We have 15 crystals that contain gallium. We want one with a minimum direct gap of 2.0 eV, give or take 0.1 eV. Each candidate is calculated separately with PBE in GPAW. For each candidate, the formation energy has been calculated before. These values are collected below.

\begin{tabular}{lrr}
\hline
candidate & structure & formation energy (eV/atom) \\
\hline
Ga3AsP2 & Cc & -0.3882 \\
Al2GaSb2As & I-4m2 & -0.2484 \\
Al2GaSb3 & I-4m2 & -0.1731 \\
LaGaSe3 & R3c & -1.1566 \\
Al3Ga2Sb3As2 & Cm & -0.2490 \\
GaIn3S6 & R3 & -0.5263 \\
AlGa3AsP3 & R3m & -0.4391 \\
AlGaCu2Se4 & I-4 & -0.5567 \\
Al3Ga4As7 & Cm & -0.4039 \\
Ga2SeS2 & Imm2 & -0.6300 \\
ZnGaS2Cl & P2/m & -0.5421 \\
GaAs & wurtzite & -0.3361 \\
GaHgS2Cl & P2/m & -0.3584 \\
ScAl2GaS6 & R3 & -1.0983 \\
AlGa3InAs5 & Cm & -0.3449 \\
\hline
\end{tabular}

The formation energy is a good guide here. For crystals that contain gallium, earlier results show that a higher formation energy mostly means a smaller minimum direct gap. We choose candidates with this in mind.

The first candidate is GaIn3S6. Its minimum direct gap comes out as 0.4 eV.

The result is below what we want. We turn to LaGaSe3, which has a lower formation energy of -1.1566 eV/atom. Its calculation gives 2.1 eV.

So this crystal matches the target of 2.0 eV. We can stop the search now.